## Crystals with the zinc-blende structure with a given maximum zone-centre phonon frequency without LO shift

For 10 crystals with the zinc-blende structure, the question is which one has a maximum zone-centre phonon frequency without LO shift of 667 cm⁻¹ within 20 cm⁻¹. Runs use PBEsol with VASP, one crystal at a time.

Known bulk modulus of the candidates, from earlier calculations:

| candidate | bulk modulus (GPa) |
|---|---|
| CuBr | 55 |
| GeSn | 52 |
| HgS | 60 |
| FeN | 302 |
| BaO | 54 |
| ZrC | 154 |
| NbC | 219 |
| HgSe | 52 |
| AgS | 73 |
| HgTe | 42 |

Among crystals with the zinc-blende structure, a higher bulk modulus has mostly gone with a higher maximum zone-centre phonon frequency without LO shift in earlier results. The choice of the next candidate relies on this, within crystals with the zinc-blende structure only.

The search begins with BaO, whose maximum zone-centre phonon frequency without LO shift comes out at 270 cm⁻¹.

Below target, so a higher bulk modulus is needed. NbC, at 219 GPa, gives 599 cm⁻¹.

The result falls short of the target. Next is FeN, whose bulk modulus is higher at 302 GPa, and it gives 661 cm⁻¹.

The search stops here, since this crystal meets the target. Total: three runs.